I want to find the pressure at which the band gap of GeBi4Te7 (P-3m1) reaches 0.357 eV, within 0.010 eV, using r2SCAN calculations in GPAW. I used structures relaxed beforehand with rev-vdW-DF2. My runs have to be done at one of 0, 1, 2, 3 and 4 GPa.

At 0 GPa the result is 0.616 eV.

My starting point was already at the end of the range, and the result there was too high. That leaves only one direction to go, so the next run was 1 GPa, which gave 0.559 eV.

A straight line through the last two runs reaches the target at about 4.5 GPa. The nearest setting available is 4 GPa, which gives 0.320 eV.

The target lies between the results at 1 GPa and 4 GPa, so I tried 3 GPa, which lies between them. It gives 0.387 eV.

No setting hits the target. 3 GPa and 4 GPa are neighbours, and 0.357 eV lies between their results, but neither is within tolerance. The closest is 3 GPa with 0.387 eV. A straight line between the two reaches 0.357 eV at about 3.4 GPa.